Which strain along [010] under uniaxial stress gives AuPdSn4Sb4 (C222) a volume per atom of 26.11 Å³, within 0.02 Å³? We answer this with MACE-MPA-0 calculations in MACE. We restrict the search to -1.2, 0, +1.2 and +2.4 %, since these are the only settings at which a run is possible.

Our first setting is 0 %. It gives 26.20 Å³. The value so far is too high. Since stretching a crystal usually gives it more volume, we move to −1.2 %, which gives 26.10 Å³. This is within the tolerance, so the search stops here.